**Mean nearest-neighbour distance of Co2PF (R-3m) tuned by pressure**

The question was at which pressure the mean nearest-neighbour distance of Co2PF (R-3m) came to 2.194 Å, within 0.001 Å. This was answered by PET-OMAD-S calculations in UPET 0.3.1. Only the settings 0, 2, 4 and 6 GPa were available for runs.

The first run, at 0 GPa, gave 2.210 Å.
Result too high. Because pressure usually brings the atoms closer together, the search moved to 2 GPa, which returned 2.204 Å.
A linear estimate placed the target at about 5.3 GPa. The run was made at 6 GPa instead, as the nearest possible setting, and gave 2.194 Å.
The search ended here, since the result was inside the tolerance. Total: three runs.